Screening crystals that contain fluorine for a target effective hole mass

Among 11 crystals that contain fluorine, which one has an effective hole mass of 2.943 mₑ? The tolerance is 0.090 mₑ. Candidates are calculated one after another with PBE in FLEUR MaX-R8.1. Structural relaxation was done separately, using PBEsol. Earlier calculations provide one minimum direct gap per candidate. The table lists these values.

| candidate | structure | minimum direct gap (eV) |
|---|---|---|
| MgF2 | rutile | 7.1 |
| CsLuF4 | R-3m | 6.5 |
| MgF2 | fluorite | 7.1 |
| YOF | R-3m | 5.1 |
| ZrHfN2F2 | P-4m2 | 3.7 |
| K3TeF | Pm-3m | 2.6 |
| LaMg2Te3F | P-6m2 | 1.4 |
| Mg4H7F | Amm2 | 4.8 |
| Rb2KBiF6 | Fm-3m | 4.8 |
| IrF3 | R-3c | 1.3 |
| MgZnH2F2 | Cmmm | 1.1 |

Among crystals that contain fluorine, a larger minimum direct gap mostly goes with a larger effective hole mass. The search uses this rule to choose the next candidate.

1. The first candidate is LaMg2Te3F. Its effective hole mass comes out as 0.437 mₑ.
2. The result falls short of the target. So we choose CsLuF4, whose minimum direct gap is larger at 6.5 eV. Its result is 3.876 mₑ.
3. The target is estimated at a minimum direct gap of about 5.1 eV by a straight line through the last two points, and YOF, with 5.1 eV, is the closest remaining choice. It gives 2.925 mₑ.

This crystal fulfils the target of 2.943 mₑ. The search is complete.